The band gap of SiO2 (I-42d) is calculated at several values of strain along [110] under uniaxial stress with PBEsol in VASP, until it reaches 5.717 eV to within 0.005 eV. Runs can be carried out at 0, +1, +2 and +3 %, and nowhere in between.

At 0 %, the first calculation gives 5.779 eV. A value above the target from the first run, taken at an end of the range, leaves only one direction open. Next in that direction is +2 %, with a result of 5.716 eV. That is close enough to the target of 5.717 eV, and the search stops after two runs.